Question: at which thickness of a film with (010) faces does CuSe2 (Pnnm) reach a work function of 5.21 eV, to within 0.01 eV? The answer comes from r2SCAN calculations run in VASP. All geometries were relaxed with PBEsol first, and the values here were calculated on those. Runs exist for 6.1, 9.2, 12.2 and 15.3 Å and for no other settings.

Starting at 6.1 Å, we get 5.31 eV.
An extreme setting was tried first. The value there is too high. Only one direction is left open. Setting 12.2 Å is run next. It yields 5.21 eV.
That counts as a match for the target, and the search ends here after two runs.